Finding the biaxial strain in the (001) plane that gives Sc3Al2InN6 (P4mm) a chosen maximum zone-centre phonon frequency without LO shift

What biaxial strain in the (001) plane brings the maximum zone-centre phonon frequency without LO shift of Sc3Al2InN6 (P4mm) to 797.38 cm⁻¹? We accept anything within 1.00 cm⁻¹ and find it with PBE calculations in the unnamed code. Keep in mind that runs are possible only at -0.8, 0, +0.8 and +1.6 %, and at no other setting.

We begin at -0.8 %, which gives 778.32 cm⁻¹. Starting at the edge of the available settings gave a value below what we want. Nothing lies past that edge, so the search can only continue inward, with +0.8 %. That run gives 793.65 cm⁻¹. We moved in the right direction but fell short. The next run is further on, at +1.6 %, and gives 800.85 cm⁻¹. No setting hits the target here. The neighbours +0.8 % and +1.6 % bracket 797.38 cm⁻¹, yet both miss by more than the tolerance. The nearest result comes from +1.6 %, at 800.85 cm⁻¹, and a straight line between the two puts the crossing near +1.21 %.